Search over biaxial strain in the (0001) plane for Al2InP3 (P3m1), target density 3.351 g/cm³ within 0.009 g/cm³, using PBEsol in the unnamed code. Runs are possible only at -3.6, -2.4, -1.2 and 0 %.

Run 1, at 0 %, gives 3.291 g/cm³.

The result so far is too low, and stretching a crystal usually lowers its density. −1.2 % is therefore next and gives 3.348 g/cm³. That meets the target of 3.351 g/cm³ within tolerance after two runs. Search complete.